### Finding the share of Zr replaced by Hf that sets the density of ZrSiGe (F222)

At which share of Zr replaced by Hf does the density of ZrSiGe (F222) reach 6.22 g/cm³, within 0.20 g/cm³? Calculations with PBEsol in VASP answer this. Only the values 0, 25, 50, 75 and 100 % can be sampled in the calculations.

At 100 %, the first run gives 9.39 g/cm³.

Run one used the outermost setting, and the value came out too high. The remaining settings are all on one side. The search moved to 75 %. This run gave 8.60 g/cm³.

The step went the right way. Going further, to 50 %, gives 7.81 g/cm³.

The last change helped but fell short. At 25 %, further along, the result is 7.05 g/cm³.

The direction was right, but the step was too small. A run further on, at 0 %, gives 6.28 g/cm³.

This is within the tolerance of the target. The search ends here.